Using VASP and PBE, we sought the strain along [001] under uniaxial stress at which the effective hole mass of Si2GeN4 (P2_1/m) comes to 1.15 mₑ, with a tolerance of 0.01 mₑ. No setting other than 0, +0.8, +1.6 and +2.4 % can be run.

The run at +1.6 % comes first and gives 1.20 mₑ.

This exceeds the target, but a single run cannot show the direction. At 0 %, the second run yields 1.15 mₑ. This lies close enough to the target of 1.15 mₑ, and the search is complete after two runs.